### Tuning the volume per atom of Si2GeO6 (C222) by biaxial strain in the (001) plane

We want to find the biaxial strain in the (001) plane at which Si2GeO6 (C222) has a volume per atom of 14.385 Å³, within 0.020 Å³. The runs are done with PBEsol, using Quantum ESPRESSO. The calculations are limited to a fixed set of settings, namely -1.6, -0.8, 0, +0.8 and +1.6 %, and no values in between are available.

We begin at 0 % and obtain 14.566 Å³. The value so far is too high. Since stretching a crystal usually gives it more volume, the next setting should lie on the side this indicates, and so we take -1.6 %, which gives 14.379 Å³. This result is within the tolerance, so the search is finished.